Using VASP and PBEsol+U, we sought the shear strain between [001] and [010] at which the mean nearest-neighbour distance of Mg5ZnO6 (C2/m) comes to 2.0849 Å, with a tolerance of 0.0020 Å. We can run at 0, +1.5, +3 and +4.5 % and at no other setting.

At 0 %, the starting value is 2.0948 Å.

With the first run at an extreme setting and its value too high, the search can only continue to one side. +1.5 % gives 2.0849 Å. The target, 2.0849 Å, is met within tolerance, and the search ends.